Candidates from a set of 9 crystals that contain sulfur are calculated in turn, with HSE12s in the unnamed code, until one has a density within 0.050 g/cm³ of 4.627 g/cm³.

Known values of mean atomic mass for the candidates are listed below.

```
candidate,mean atomic mass (u)
ScAgS2 (P-42_1m),54.2
Cu3AsSe3S (R3m),66.8
In2SeS (P4/nmm),85.2
VS2 (rutile),38.4
GaWS4 (C2/m),63.6
HgS (rock salt),116.3
GaCuTeS (Cc),73.2
AlWS4 (C2/m),56.5
In2SeS (P4/mmm),85.2
```

The choice is guided by earlier results for crystals that contain sulfur. In these, a higher mean atomic mass mostly accompanies a higher density. The calculation for In2SeS (P4/mmm), the first candidate, yields 5.984 g/cm³. To bring the value down, a candidate with a lower mean atomic mass is taken: GaWS4, at 63.6 u. The result is 5.496 g/cm³. Since the value is too high, the search moves to a lower mean atomic mass. ScAgS2, with 54.2 u, gives 4.634 g/cm³. The result matches the target of 4.627 g/cm³ within the tolerance. This crystal is the one looked for.